**A target density among crystals of three elements**

We search 10 crystals of three elements for a density of 6.52 g/cm³. The tolerance is 0.10 g/cm³. Candidates are calculated one at a time with PBE in Quantum ESPRESSO 7.5.

The candidates and their known mean atomic mass:

| candidate | structure | mean atomic mass (u) |
|---|---|---|
| CrAgS2 | R3m | 56.0 |
| MgFeO3 | R-3 | 25.6 |
| In5Sb3As2 | R3m | 108.9 |
| Al2GaN3 | Cm | 27.6 |
| Sr2SeO | P4/mmm | 67.6 |
| SnPb2Se4 | Ama2 | 121.3 |
| Cs2ZrCl6 | Fm-3m | 63.3 |
| ScBN2 | Pna2_1 | 20.9 |
| NbW2Mo3 | Amm2 | 124.7 |
| Ga6InSb7 | R3m | 99.0 |

Earlier results for crystals of three elements show a trend. Those with a higher mean atomic mass mostly have a higher density. We use this to guide the choice.

The search begins with ScBN2, which gives 3.75 g/cm³.

The result is too low. Cs2ZrCl6 has a higher mean atomic mass, namely 63.3 u. It comes out at 3.04 g/cm³.

This goes against the rule of thumb: Cs2ZrCl6 lies further from the target. The mean atomic mass alone does not decide the outcome. We go on. We are below the target. We pick a crystal with a higher mean atomic mass. That is In5Sb3As2, with 108.9 u, and it gives 5.37 g/cm³.

Too low. The next choice is NbW2Mo3, whose mean atomic mass is higher, at 124.7 u. Its result is 12.78 g/cm³.

The linear estimate from the last two results is a mean atomic mass of about 111.4 u. Among the remaining candidates, SnPb2Se4 is nearest, with 121.3 u. The result is 6.50 g/cm³.

That crystal meets the target of 6.52 g/cm³. The search ends after five runs.